# Target band gap within crystals that contain gallium

We want a crystal with a band gap of 1.38 eV, within 0.06 eV, from a list of 11 crystals that contain gallium. Method: PBEsol, program: GPAW 26.7.0, one candidate per run. The crystal structures were relaxed beforehand with PBE.

Here is the mean atomic mass for every candidate, known before the search:

| candidate | mean atomic mass (u) |
|---|---|
| ScGaN2 (C2) | 35.67 |
| GaSb (zinc blende) | 95.74 |
| GaAl3N4 (Cm) | 25.84 |
| AlGa2Sb2P (P3m1) | 73.49 |
| GaIn3AsP3 (Ima2) | 72.75 |
| GaAlAs2 (R3m) | 61.64 |
| GaInCu2O4 (P-3m1) | 46.95 |
| GaIn3O6 (R3) | 51.02 |
| Mn2Al2GaGe (P4mm) | 51.03 |
| GaTlCu2S4 (I-4) | 66.18 |
| Al2GaSb3 (P3m1) | 81.49 |

Earlier results for crystals that contain gallium show that those with a higher mean atomic mass mostly have a smaller band gap, which helps pick the next candidate.

1. Run 1 is GaAl3N4, and the band gap comes out as 3.33 eV.
2. Too high, so we chose GaTlCu2S4, with a higher mean atomic mass of 66.18 u. It gives 0.00 eV.
3. Linear estimate: a mean atomic mass of about 49.46 u. The nearest remaining candidate is GaIn3O6 at 51.02 u, which gives 1.06 eV.
4. The linear estimate points to a mean atomic mass of about 46.44 u. Closest among the rest is GaInCu2O4, with 46.95 u. Result: 0.30 eV.
5. Not what the rule of thumb predicted: GaInCu2O4 is further off. Mean atomic mass isn't everything here. On to the next. A crystal with a lower mean atomic mass is required, as the last value is too low. ScGaN2, whose mean atomic mass is 35.67 u, yields 1.40 eV.

So this crystal is the one the search was after. Done after five runs.